The strain normal to the plane of Hg5Te3Se2 (C2) as a function of biaxial strain in the (001) plane, and where it meets the target

The question is at which biaxial strain in the (001) plane the strain normal to the plane of Hg5Te3Se2 (C2) reaches 4.14 %, to within 0.40 %. We answer it by calculation with SevenNet-0 in SevenNet. The calculations are limited to a fixed set of settings, namely -3, -1.5, +1.5 and +3 %, and no values in between are available.

The first calculation is done at -1.5 %. It gives 2.14 %. The value so far is too low. Since a crystal that is stretched in a plane usually gets thinner across it, the next setting should lie on the side this indicates, and so we take -3 %, which gives 4.20 %. With this the target of 4.14 % is reached within the tolerance, and the search ends after two runs.